Which of 11 crystals that contain gallium has an elastic constant C33 of 273.21 GPa, within 9.00 GPa? To answer this, we calculated the elastic constant C33 of the candidates one at a time, with MACE-MPA-0 in MACE. As a starting point, the mean nearest-neighbour distance of each candidate, obtained in earlier calculations, is given in the table below.

| candidate | structure | mean nearest-neighbour distance (Å) |
|---|---|---|
| Al3GaSe6 | R3 | 2.5290 |
| GaAg2BiO4 | P-3m1 | 2.1322 |
| AlGaSe3 | R-3c | 2.4272 |
| Ga3InSb4 | P3m1 | 2.7020 |
| Al3Ga2InP6 | P31m | 2.3989 |
| LiGaS2 | I-42d | 2.3451 |
| YSc2GaN4 | P4/mmm | 2.1287 |
| GaBP2 | P3m1 | 2.0837 |
| EuAl2GaAs | P3m1 | 2.6690 |
| ThGaSi | I-4m2 | 2.6674 |
| La2TiGaO6 | P4/mmm | 2.1180 |

The selection was guided by the trend seen earlier for crystals that contain gallium, in which a larger mean nearest-neighbour distance mostly comes with a lower elastic constant C33.

For YSc2GaN4, the first candidate, the elastic constant C33 turned out to be 364.37 GPa.

This is too high, so we turned next to a crystal with a larger mean nearest-neighbour distance, namely LiGaS2, whose mean nearest-neighbour distance is 2.3451 Å. It gave 63.44 GPa.

Following a straight line through the previous two results, we looked for a mean nearest-neighbour distance near 2.1943 Å. The best match left was GaAg2BiO4, with 2.1322 Å, and it gave 272.75 GPa.

The search therefore stopped with this crystal as the one being looked for.